**BN (P6_3/mmc): strain along [1-100] under uniaxial stress required for a target minimum direct gap**

The task is to find the strain along [1-100] under uniaxial stress that brings the minimum direct gap of BN (P6_3/mmc) to 3.327 eV, within 0.007 eV, with LDA calculations in CP2K. Runs could be performed at -1.5, 0, +1.5 and +3 % and at no other settings.

The search starts at +1.5 %, which gives 3.383 eV. Since the value is too high and one run leaves the direction open, the next run is at +3 %, giving 3.327 eV. With this value inside the tolerance, no further runs are needed.